The question is which of 13 crystals that contain zirconium has a Debye temperature of 622 K, to within 10 K. Candidates are calculated one after the other with PET-OMAD-S in UPET.

Earlier calculations give the mean nearest-neighbour distance of each candidate. The values are listed below.

| candidate | mean nearest-neighbour distance (Å) |
|---|---|
| Zr2TiTaSi8 (Amm2) | 2.53 |
| Zr4AlInN2 (P-6m2) | 2.44 |
| ZrPtGe2 (Pmn2_1) | 2.58 |
| Li2ZrF6 (P-31m) | 2.02 |
| Zr2HfTiN4 (P2/m) | 2.20 |
| Zr2Ta2CN (P3m1) | 2.20 |
| ZrGeO4 (Cmmm) | 1.94 |
| ZrIr3 (Cu3Au type) | 2.78 |
| ZrHfGa (Ima2) | 2.78 |
| Zr2SiGeO8 (I-4) | 1.79 |
| Zr5HfC3N3 (Cm) | 2.29 |
| Zr3HfNi4Sn4 (P-43m) | 2.62 |
| Zr3Hf4N7 (R-3m) | 2.24 |

For crystals that contain zirconium, the Debye temperature has mostly decreased as the mean nearest-neighbour distance increased in earlier results. The choice of the next candidate follows this pattern. The calculation begins with Zr2TiTaSi8 and yields 530 K. The target lies above this value. The next crystal should have a smaller mean nearest-neighbour distance, and Zr5HfC3N3, at 2.29 Å, is chosen. Its result is 621 K. It meets the target of 622 K within the tolerance. The search ends after two runs.